So we have 8 crystals of space group P2/c to pick from. Target minimum direct gap: 3.58 eV, tolerance 0.05 eV. Calculations are WC in SIESTA 5.4.2, one crystal at a time.

We already know the volume per atom of each candidate from earlier calculations. Here they are.

| candidate | volume per atom (Å³) |
|---|---|
| NbAlO4 | 10.1 |
| GeSnO4 | 10.8 |
| ScNbO4 | 11.6 |
| ZnWO4 | 11.0 |
| LaTaO4 | 13.6 |
| LaNbO4 | 13.6 |
| LuTaO4 | 11.7 |
| YNbO4 | 12.1 |

For crystals of space group P2/c, a larger volume per atom mostly goes with a larger minimum direct gap. That is what earlier results show. So it guides our choice.

1. First candidate: ZnWO4. Result: 2.81 eV.
2. That's below the target. We go for a larger volume per atom: YNbO4, with 12.1 Å³. Result: 3.56 eV.

That does it. The value for YNbO4 is 3.56 eV, within range of 3.58 eV.